Runs with LDA in VASP are made on 13 films that contain cadmium, one candidate at a time, to find one with a band gap of 0.884 eV to within 0.090 eV. From earlier work, the mean nearest-neighbour distance of each candidate is as follows.

```
candidate         crystal structure                     film  mean nearest-neighbour distance (Å)
CdTe(110)               zinc blende                    9.1 Å                                2.741
ZnCdSb3I(010)                    Cc                    5.0 Å                                2.668
Mg4CdO5(010)                   Immm                    8.6 Å                                2.100
MgZn2CdO4(11-20)               P3m1                    4.9 Å                                1.911
Mg9CdBi2(111)                     –   8 Å, Bi at the surface                                3.052
ZnCdHgS3(010)                  Imm2                    4.0 Å                                2.331
CdNiPt2(010)                   C2/m                    8.3 Å                                2.562
SrCd2Sn3O9(0001)                  –  15 Å, Sr at the surface                                2.084
Cd2SeS(110)                  P4/mmm                   10.9 Å                                2.667
CdPbTeSe(11-20)                 R3m                    6.4 Å                                2.719
CdO(110)                zinc blende                    3.5 Å                                2.065
Mg2CdSn3(100)                     –  11 Å, Cd at the surface                                2.896
Cd2TeS(11-20)                  P3m1                    4.3 Å                                2.502
```

Among films that contain cadmium, a larger mean nearest-neighbour distance has mostly gone with a smaller band gap in earlier results. The search uses this as a guide. The first candidate is Mg9CdBi2(111), and its band gap comes out as 0.000 eV. Since that is too low, ZnCdSb3I(010) is run next for its smaller mean nearest-neighbour distance (2.668 Å). It gives 0.814 eV. That matches the target of 0.884 eV. Search closed after two runs.